### WMo3S8 (Pmm2): density against biaxial strain in the (010) plane

Question: at which biaxial strain in the (010) plane does the density of WMo3S8 (Pmm2) reach 5.483 g/cm³, within 0.010 g/cm³? We answer this with r2SCAN+rVV10 calculations in VASP. Only the settings 0, +1, +2 and +3 % are available for runs.

Run 1 is at 0 % and gives 5.575 g/cm³. So far the result is too high. From physics, stretching a crystal usually lowers its density. The next setting is chosen on the side this points to. +2 % gives 5.402 g/cm³. A linear estimate from the last two points puts the target near +1.1 %. We run +1 %, the closest setting. It gives 5.488 g/cm³. That is close enough to 5.483 g/cm³. We stop after three runs.